The aim of this search is to find the biaxial strain in the (001) plane at which the band gap of CaBHO3 (P2_1/c) reaches 4.92 eV, within 0.01 eV. Each setting is checked by a calculation with PBE in VASP 6.6.1. The available settings are -2, -1, 0, +1 and +2 %, and runs at any other setting are not possible.

At 0 %, the starting point, the result is 4.96 eV. As the result is too high and the direction of change is not yet known, the workflow tries +2 % next and obtains 4.88 eV.

Following a straight line through the previous two runs, the target should lie near +1.0 %. The nearest setting that can be used is +1 %, and it yields 4.92 eV. With this, the target of 4.92 eV is met within the tolerance, and no further runs are needed.